### Selecting from crystals that contain nickel by elastic constant C11

To find an elastic constant C11 of 310.60 GPa, within 8.00 GPa, among 13 crystals that contain nickel, we calculate the elastic constant C11 of single candidates in turn, with PBE in the unnamed code.

Earlier calculations have already provided the mean nearest-neighbour distance for all candidates. They are collected in the following table.

| candidate | mean nearest-neighbour distance (Å) |
|---|---|
| TiNiO3 (R-3) | 1.915 |
| MnNiO3 (R-3) | 1.901 |
| TiNiSi (half-Heusler) | 2.415 |
| Rb2NiO2 (I4/mmm) | 2.181 |
| NiSi2 (fluorite) | 2.357 |
| TiAl2Ni (Heusler) | 2.642 |
| NiRhPb4 (I422) | 2.919 |
| NiPtSn2 (P-3m1) | 2.654 |
| Al5NiPt2Ru2 (P4mm) | 2.573 |
| Mn2NiO3 (P-3m1) | 2.165 |
| HfCoNiSi2 (I-4m2) | 2.383 |
| VNi2Sn (Heusler) | 2.620 |
| Ni2PdSn (Heusler) | 2.643 |

Among crystals that contain nickel, a larger mean nearest-neighbour distance has mostly gone together with a lower elastic constant C11 in earlier results, and this guides our choice. The first candidate is NiPtSn2, and its elastic constant C11 comes out as 157.46 GPa. Too low, then, and so the next candidate should have a smaller mean nearest-neighbour distance. We take Mn2NiO3 (2.165 Å) and find 255.98 GPa. The value lies below the target. Moving to a smaller mean nearest-neighbour distance, we calculate TiNiO3, whose mean nearest-neighbour distance is 1.915 Å, and get 312.35 GPa. The search is finished, since this crystal comes close enough to 310.60 GPa. It took three runs.